Goal: a band gap of 3.789 eV for Zr2TiGeO8 (Cm), within 0.020 eV, by varying the pressure. All runs use r2SCAN in VASP. Only the settings 0, 5, 10, 15 and 20 GPa are available for runs.

The first run, at 20 GPa, gives 3.933 eV.

The value from the first run, made at an end of the range, is too high. The settings left all lie on one side. The next run uses 10 GPa and yields 3.784 eV.

The tolerance is met, which completes the search after two runs.